# Finding the pressure that gives Si5Ge7 (Cm) a chosen density

The aim here is to find the pressure that gives Si5Ge7 (Cm) a density of 4.23 g/cm³ within 0.01 g/cm³. All calculations were done with Tersoff in LAMMPS 22 Jul 2025. Only 0, 1, 2 and 3 GPa can be used as settings.

I started at 0 GPa, which gives 4.18 g/cm³. At this point the result was too low. It is known that pressure raises the density, so the next run used 2 GPa and gave 4.27 g/cm³. Drawing a straight line through the two most recent results puts the target at roughly 1.1 GPa. The nearest setting I can use is 1 GPa. It gives 4.23 g/cm³. That is close enough to the target of 4.23 g/cm³, and no further runs were needed.